# Strain along [100] under uniaxial stress and the transverse strain of Al5As3P2 (I-4m2)

The strain along [100] under uniaxial stress is sought at which the transverse strain of Al5As3P2 (I-4m2) comes to -0.56 %, to within 0.05 %. Runs use PBEsol with VASP. The answer is limited to the computed settings, which are -2, -1, +1 and +2 %.

The first run, at +1 %, gives -0.26 %. The last result is too high. As a crystal that is stretched in one direction usually shrinks across it, the next candidate is +2 %, whose run gives -0.53 %. With this run the target of -0.56 % is reached within the tolerance, after two runs in all.